## A search over crystals of space group Fmmm that contain fluorine for a chosen value of lattice parameter b

The question is which of 13 crystals of space group Fmmm that contain fluorine reaches a lattice parameter b of 5.753 Å, within 0.009 Å. We answer it by calculating one candidate after the other with PBE+U in VASP.

Before any calculation, we already know the mean atomic mass of each candidate, as listed below.

| candidate | mean atomic mass (u) |
|---|---|
| Na3Co2F7 | 27 |
| Rb2KCo2F7 | 38 |
| Cs2KCo2F7 | 46 |
| K2NaCo2F7 | 29 |
| CsK2Co2F7 | 38 |
| Rb2NaCo2F7 | 37 |
| KNa2Co2F7 | 28 |
| Cs3Co2F7 | 54 |
| K3Co2F7 | 31 |
| RbNa2Co2F7 | 32 |
| Cs2RbCo2F7 | 50 |
| CsRb2Co2F7 | 46 |
| CsNa2Co2F7 | 36 |

For crystals of space group Fmmm that contain fluorine, earlier results suggest that mean atomic mass and lattice parameter b mostly rise together. A candidate with a higher mean atomic mass is therefore likely to have a larger lattice parameter b, and we choose accordingly. Starting with RbNa2Co2F7, we obtain 5.844 Å. The result is above the target. We therefore try Na3Co2F7, with a lower mean atomic mass of 27 u, and obtain 5.752 Å. The search is finished, since this crystal comes close enough to 5.753 Å. It took two runs.